The task is to pick out, from 16 crystals of space group P-3m1, one that has a Young's modulus of 71.3 GPa within 10.0 GPa. We calculate the Young's modulus for a single candidate at a time with PET-OMat-S, run in UPET.

We can draw on earlier calculations here, since they give the mean nearest-neighbour distance of every candidate. The table that follows summarizes them.

```
candidate    mean nearest-neighbour distance (Å)
ScTiAl2O6                                  1.923
ZrHfNbN3                                   2.245
CrMo5N6                                    2.147
Co3Pd2                                     2.523
CoNi2                                      2.471
MgPb2S3                                    2.828
NiCu3Pt2                                   2.584
Mn3Al2Co6Sb                                2.455
Zr2InTe3                                   3.002
Ga2PbH2                                    1.887
In2AuSb3                                   2.942
Cs2MgTiBr6                                 2.945
Cu2AuSn3                                   2.673
Ti5TaSi2C4                                 2.222
Hf2NbCN2                                   2.263
Al6Ni2Ru                                   2.462
```

We can let earlier results guide the search. Among crystals of space group P-3m1, those with a larger mean nearest-neighbour distance have mostly shown a lower Young's modulus.

Our first choice is Co3Pd2. Its Young's modulus turns out to be 166.9 GPa. This is too high, so we next try a crystal with a larger mean nearest-neighbour distance: MgPb2S3, whose mean nearest-neighbour distance is 2.828 Å. It gives 75.6 GPa. Since this result falls within the tolerance, we have found the crystal that matches 71.3 GPa, after two runs.